The target is a maximum zone-centre phonon frequency without LO shift of 500 cm⁻¹, with a tolerance of 20 cm⁻¹, among 8 crystals that contain yttrium. Each candidate is calculated in turn with SevenNet-0 in SevenNet 0.13.0.

Known values of mean atomic mass for all candidates are listed here.

| candidate | structure | mean atomic mass (u) |
|---|---|---|
| YTiAl2O6 | P-3m1 | 29 |
| La2LuY3O9 | P3m1 | 58 |
| YAlO3 | R32 | 33 |
| YNbO4 | P2_1 | 41 |
| Y4AlN5 | I4/mmm | 45 |
| LaYCo4P4 | C2/m | 59 |
| Y2Zr3Al3 | Amm2 | 67 |
| YAlGa6N8 | C2/m | 40 |

Among crystals that contain yttrium, a higher mean atomic mass has mostly gone with a lower maximum zone-centre phonon frequency without LO shift in earlier results, and the search uses this as a guide.

Starting with Y2Zr3Al3, the calculation gives 278 cm⁻¹.

Too low. The search turns to Y4AlN5, whose mean atomic mass of 45 u is lower, and finds 758 cm⁻¹.

A straight line through the last two results puts the target at a mean atomic mass of about 57 u. Of the remaining candidates, La2LuY3O9 comes nearest (58 u), and it gives 546 cm⁻¹.

Drawing a straight line through the last two points, the target lies near a mean atomic mass of 61 u. The closest candidate left is LaYCo4P4, at 59 u, with a result of 346 cm⁻¹.

The search closes here with no crystal found, after four runs. Expected range for mean atomic mass, from the results and the search rule: 58 u to 59 u. No candidate that is still untried lies within it. Closest result: 546 cm⁻¹, for La2LuY3O9.